Search for the pressure that brings the lattice parameter b of AlInO3 (C2/m) to 3.187 Å, within 0.001 Å, using PBE calculations in VASP 6.6.1. The available settings are 0, 2, 4 and 6 GPa. No runs are possible between or beyond them.

At 0 GPa the result is 3.196 Å.

The result is too high, and pressure usually shortens the lattice parameters. Moved to 2 GPa accordingly, which gives 3.186 Å. Inside the tolerance, so search finished. Total: two runs.